Matching a target energy above the bulk within sheets that contain selenium

The target is an energy above the bulk of 0.709 J/m², within 0.010 J/m², among 9 sheets that contain selenium. We evaluate the candidates singly with PBEsol+D3(BJ) in SIESTA 5.4.2.

Earlier calculations give the layer spacing of each candidate, as the table lists.

```
candidate        form  layer spacing (Å)
Sb2As2Te5Se  2 layers              9.567
BiSbTe2Se    3 layers              9.633
In4TeSe2S    2 layers              8.295
Ga2In2TeSe3  2 layers              8.146
SnSe2        2 layers              5.735
Bi2Se3       2 layers              9.303
SnSeS        2 layers              5.626
HgPbTeSe     2 layers              8.135
GaSe         3 layers              7.837
```

The choice follows a trend in earlier results for sheets that contain selenium: a larger layer spacing usually comes with a higher energy above the bulk.

For Sb2As2Te5Se, the first candidate, we obtain an energy above the bulk of 0.840 J/m². Too high. The next candidate, In4TeSe2S, has a smaller layer spacing (8.295 Å) and yields 0.488 J/m². A linear estimate from the last two results suggests a layer spacing of about 9.094 Å. Among those left, Bi2Se3 is closest with 9.303 Å. Its result is 0.765 J/m². The screening stops at this point. For the target of 0.709 J/m², the results so far and the guiding rule call for a layer spacing between 8.295 Å and 9.303 Å. None of the candidates still untried lies in that interval. Of the crystals computed, Bi2Se3 comes closest, with 0.765 J/m².